The minimum optical phonon frequency of 9 crystals of space group C2 is computed candidate by candidate at the SevenNet-l3i5 level in SevenNet until a value of 58 cm⁻¹ within 3 cm⁻¹ is obtained. Values of the bulk modulus from earlier calculations are given below for all candidates.

| candidate | bulk modulus (GPa) |
|---|---|
| YSc4AlN6 | 197.67 |
| Mg3Si2GeP6 | 66.64 |
| CdAu10Sn | 112.18 |
| Ga2In3Sb5 | 33.96 |
| HfSi5Ge6 | 73.34 |
| Au2AsPO8 | 25.90 |
| ScInSi2O7 | 152.74 |
| YSc4InN6 | 179.81 |
| In2Cu2SeS3 | 61.72 |

In previous results for crystals of space group C2, the bulk modulus and the minimum optical phonon frequency tend to rise together, so a higher bulk modulus is taken to indicate a higher minimum optical phonon frequency when candidates are selected. Ga2In3Sb5 is calculated first and gives 44 cm⁻¹. As the result is too low, Mg3Si2GeP6 is calculated next, its bulk modulus of 66.64 GPa being higher. It yields 84 cm⁻¹. Linear estimation based on the last two results indicates a bulk modulus of roughly 45.40 GPa. The candidate nearest to this, In2Cu2SeS3 at 61.72 GPa, results in 59 cm⁻¹. With this value, the target of 58 cm⁻¹ is reached, and this crystal was taken as the answer after three runs.